At which pressure does the lattice parameter c of Sr2ZrNbO6 (P4/mmm) come to 8.03 Å, within 0.01 Å? We find out with PBEsol in GPAW 26.7.0. We can run the calculation only at 0, 5, 10 and 15 GPa.

The first run, at 0 GPa, gives 8.15 Å. Physics points the way here: pressure usually shortens the lattice parameters. With the value too high, we pick 10 GPa. The result is 8.01 Å.

The results at 0 GPa and 10 GPa bracket the target. The next run, at 5 GPa, lies between them and yields 8.08 Å. Two neighbouring settings, 5 GPa and 10 GPa, enclose the target of 8.03 Å. Still, both results miss the tolerance, and no setting lies between them. We take 10 GPa as the closest, at 8.01 Å. The straight-line estimate for the target is about 8.6 GPa.